Among 12 crystals of space group P3m1 that contain selenium, we look for one whose formation energy equals -0.342 eV/atom within 0.020 eV/atom. UPET calculates the formation energy at the PET-OMAD-S+D3(BJ) level for one candidate at a time. Earlier calculations give the volume per atom of each candidate, as listed below.

```
candidate,volume per atom (Å³)
Zn2Cd4Se3S3,23.719
MgZn2SeS2,20.722
WSeS,17.650
Zn3Te2Se,25.196
WMoSe2S2,17.535
Zn6TeSe3S2,21.471
Cd3Te2Se,31.002
Hg3Te2Se,31.469
Al3GaTe2SeS,25.073
Al4SeS3,21.205
Zn2SeS,20.142
Zn5PbTe3Se3,26.154
```

Among crystals of space group P3m1 that contain selenium, those with a larger volume per atom mostly have a higher formation energy, according to earlier results. We use this to choose the next candidate.

First, Zn6TeSe3S2 yields -0.612 eV/atom.

The result falls short of the target. We move to a larger volume per atom and take Zn5PbTe3Se3 (26.154 Å³), which yields -0.355 eV/atom.

This crystal fits the target of -0.342 eV/atom, and the search stops here.